### Finding the biaxial strain in the (11-20) plane that gives BaSi2 (CdI2 type) a target Fermi velocity

The aim is to find the biaxial strain in the (11-20) plane at which BaSi2 (CdI2 type) has a Fermi velocity of 5.697 ×10⁵ m/s to within 0.010 ×10⁵ m/s, using PBEsol in FLEUR MaX-R8.1. All structures were relaxed with r2SCAN before these calculations. The settings open to us are limited to -1.5, -0.75, 0, +0.75 and +1.5 %.

The first run, at +1.5 %, gives 5.572 ×10⁵ m/s.

Starting from an extreme setting gave a value below the target. That leaves only the settings on one side, and 0 % comes next, at 5.693 ×10⁵ m/s. That meets the tolerance, and the search finishes after two runs.